This entry records the search for the pressure at which the shortest interatomic distance of NiSi2 (Fm-3m) reaches 2.321 Å, within 0.003 Å. Each run is a PBE calculation performed in the unnamed code. Calculations are available only at the following settings: -2, -1, 0, 0.3, 0.7, 1.5, 3, 5, 7.5 and 10 GPa.

A first calculation at 3 GPa returns 2.342 Å. So far the result is too high. It is known that pressure usually brings the atoms closer together. The search therefore moves to 7.5 GPa, which yields 2.322 Å. The result is within the tolerance, so no further run is needed. In total, two runs were made.